## Screening crystals that contain titanium for a target density

The aim is to find, among 13 crystals that contain titanium, a crystal whose density is within 0.1 g/cm³ of 1.9 g/cm³. Each candidate is calculated in turn with PBE in the unnamed code. For all candidates, the mean atomic mass is known beforehand and listed below.

| candidate | structure | mean atomic mass (u) |
|---|---|---|
| ZrHfTi2Se8 | Amm2 | 83.1 |
| TiNbAl2Co4 | R-3m | 53.8 |
| TiNi2MoSi4 | P2/m | 46.7 |
| TiSiO4 | R3m | 23.3 |
| TiNiSn | half-Heusler | 75.1 |
| TiNi | P2_1/m | 53.3 |
| TiIn2MoO6 | P4/mmm | 46.9 |
| ZrTiMo2Si4 | Pmm2 | 55.4 |
| Ca2TiSnO6 | P4/mmm | 34.3 |
| ZrTiV2Co4Si4 | Pm | 49.1 |
| Ti3TaSi6Ge2 | C2 | 53.2 |
| Hf2TiNbO8 | C2/m | 52.1 |
| Ti2Sn3O10 | P-42_1m | 40.8 |

The choice uses the trend found earlier for crystals that contain titanium: a higher mean atomic mass mostly comes with a higher density. The search begins with Hf2TiNbO8, with a density of 7.1 g/cm³. Too high. The next candidate has a lower mean atomic mass: TiSiO4, at 23.3 u, gives 1.9 g/cm³. This result is within tolerance of the target, so this is the crystal sought.